LDA calculations in the unnamed code locate the uniaxial strain along x that gives Ga2O3 (corundum) a shortest interatomic distance of 1.907 Å, within 0.002 Å. The available runs cover -3, -2.25, -1.5, -0.75 and 0 % and no settings in between.

At 0 %, the first run yields 1.911 Å.

The current result is too high, and stretching a crystal usually moves its atoms apart. The search therefore tries −0.75 % next and obtains 1.902 Å.

This search ends without a qualifying setting. The neighbouring settings −0.75 % and 0 % bracket the target of 1.907 Å, and neither falls within the tolerance. The closest result belongs to 0 %, at 1.911 Å. Linear interpolation between the two results gives about −0.33 % for the target.